# Screening crystals of space group R3m for entropy at 298 K

The search looks among 14 crystals of space group R3m for one with an entropy at 298 K of 17 J/(K·mol of atoms), within 1 J/(K·mol of atoms). Candidates are calculated one by one with PET-OMAD-S in UPET 0.3.1.

Known values of the mean atomic mass for all candidates are given below.

```json
[
  {"candidate": "ZnCdTe2", "mean atomic mass (u)": 108.25},
  {"candidate": "InAlN2", "mean atomic mass (u)": 42.45},
  {"candidate": "MgCdSe2", "mean atomic mass (u)": 73.66},
  {"candidate": "InBP2", "mean atomic mass (u)": 46.89},
  {"candidate": "AlGa3Sb4", "mean atomic mass (u)": 90.40},
  {"candidate": "K4CdAsP", "mean atomic mass (u)": 53.53},
  {"candidate": "Al3InSb4", "mean atomic mass (u)": 85.35},
  {"candidate": "Al2CuAg", "mean atomic mass (u)": 56.34},
  {"candidate": "MgTe", "mean atomic mass (u)": 75.95},
  {"candidate": "Zn2TeS", "mean atomic mass (u)": 72.60},
  {"candidate": "AlBP2", "mean atomic mass (u)": 24.93},
  {"candidate": "MgZnSe2", "mean atomic mass (u)": 61.91},
  {"candidate": "B2SbAs", "mean atomic mass (u)": 54.58},
  {"candidate": "Cd2TeSe", "mean atomic mass (u)": 107.85}
]
```

The choice among crystals of space group R3m is guided by earlier results. Within crystals of space group R3m, a higher mean atomic mass mostly comes with a higher entropy at 298 K. A first calculation for K4CdAsP yields 45 J/(K·mol of atoms). Since the value is above the target, AlBP2 is chosen for its lower mean atomic mass of 24.93 u. Its result is 17 J/(K·mol of atoms). This is the crystal that was looked for, and the search ends.